**Searching crystals that contain nitrogen for a target minimum direct gap**

For 12 crystals that contain nitrogen, a minimum direct gap of 2.26 eV is sought, within 0.10 eV. One candidate at a time is calculated, using mBJ in VASP. A separate method, rev-vdW-DF2, was used earlier to relax the structures. Known values of mean atomic mass are given for all candidates in the following table.

```
candidate	structure	mean atomic mass (u)
B3SbN2	P31m	30.37
B3AsN2	Cm	22.56
BN	P6_3/mmc	12.41
AlB4N5	Cm	14.03
BN	Fmm2	12.41
B3PN2	Cm	15.24
AlBN2	Pmm2	16.45
AlBN2	Pm	16.45
AlPN2	C2/m	21.49
B2PN	Pmm2	16.65
AlB2N3	Cm	15.10
AlBN2	C2/m	16.45
```

For crystals that contain nitrogen, earlier results indicate that a higher mean atomic mass mostly goes with a smaller minimum direct gap. The candidates are chosen with this in mind.

For B3PN2, taken first, a minimum direct gap of 2.78 eV is found.

The result is too high. A higher mean atomic mass is therefore sought. B2PN is chosen (16.65 u), and it gives 2.23 eV.

The crystal sought has therefore been found.